**Matching a required bulk modulus within crystals that contain platinum**

Out of 11 crystals that contain platinum, I want one whose bulk modulus comes to 155.88 GPa within 4.00 GPa. The calculations use MEAM in LAMMPS, and I do them for one candidate at a time.

The candidates and their mean nearest-neighbour distances, taken from earlier calculations, are listed below.

<table>
<tr><th>candidate</th><th>structure</th><th>mean nearest-neighbour distance (Å)</th></tr>
<tr><td>Cu5Pt</td><td>P2/m</td><td>2.5606</td></tr>
<tr><td>NiPt</td><td>P4/mmm</td><td>2.6216</td></tr>
<tr><td>Cu3Pt2</td><td>R-3m</td><td>2.5973</td></tr>
<tr><td>Ni3Pt5</td><td>Cmm2</td><td>2.6160</td></tr>
<tr><td>CoPt</td><td>C2/m</td><td>2.6230</td></tr>
<tr><td>Co7Pt</td><td>Fm-3m</td><td>2.5763</td></tr>
<tr><td>CoPt</td><td>WC type</td><td>2.6813</td></tr>
<tr><td>Ni3Pt</td><td>Cu3Au type</td><td>2.5667</td></tr>
<tr><td>V8Pt</td><td>I4/mmm</td><td>2.6176</td></tr>
<tr><td>Cu5Pt</td><td>Cmmm</td><td>2.5669</td></tr>
<tr><td>NiPt3</td><td>Cu3Au type</td><td>2.7104</td></tr>
</table>

I picked the candidate using earlier results for crystals that contain platinum, where the bulk modulus is mostly higher when the mean nearest-neighbour distance is larger.

I began with Co7Pt. Its bulk modulus comes out as 214.24 GPa. That is too high, so the next candidate should have a smaller mean nearest-neighbour distance. I chose Ni3Pt, whose mean nearest-neighbour distance is 2.5667 Å. It gives 206.84 GPa. Since the result is above the target, I picked a crystal with a smaller mean nearest-neighbour distance: Cu5Pt (P2/m), at 2.5606 Å. It gives 155.43 GPa. That is within tolerance of the target, so this is the crystal the search was for.